Choosing the pressure that gives ZrHfO4 (Pc) a wanted lattice parameter c

Here the task is to find which pressure gives ZrHfO4 (Pc) a lattice parameter c of 5.1774 Å, within 0.0100 Å, and PBEsol calculations in GPAW do the work. Now, runs can be done at 0, 2.5, 5, 7.5 and 10 GPa, but not at any other setting.

Our opening run at 10 GPa yields 5.0690 Å.

The value so far is too low, and since pressure usually shortens the lattice parameters, the next setting to try is 5 GPa, which gives 5.1731 Å. That is within the tolerance of the target, so the search stops here.